### Adjusting share of O replaced by S to reach a set distance to the site's neighbours in BaSnO3 (cubic perovskite)

This search looked for the share of O replaced by S that brought the distance to the site's neighbours of BaSnO3 (cubic perovskite) to 2.042 Å, with a tolerance of 0.020 Å, using LDA in SIESTA 5.4.2. The workflow allowed runs at 0, 4.17, 8.33 and 16.67 % and at no other settings.

At 8.33 %, the first run gave 2.352 Å. The value was above the target. Since one run gave no direction, a second run followed at 0 %, giving 2.055 Å. The tolerance was met at this point, and the search ended.